**The strain along [100] under uniaxial stress needed for a given uniaxial stress of Al2GaInN4 (P-42m)**

Here I looked for the strain along [100] under uniaxial stress that gives Al2GaInN4 (P-42m) a uniaxial stress of 1.76 GPa, allowing a deviation of 0.30 GPa. All runs used PET-OMat-S in UPET 0.3.1. Since the calculations can only be done at -2, -1, +1 and +2 %, the question really comes down to which of these settings gets closest.

At +2 %, the starting point, the result is 3.49 GPa. The current result is too high, and more stretching needs more tensile stress. Putting those two together, the next setting to try was -1 %. It gave -1.57 GPa. From the last two runs, a linear estimate gives about +1.0 %. Taking the nearest available setting, +1 %, the result is 1.75 GPa. That is within the tolerance, so the search stops here.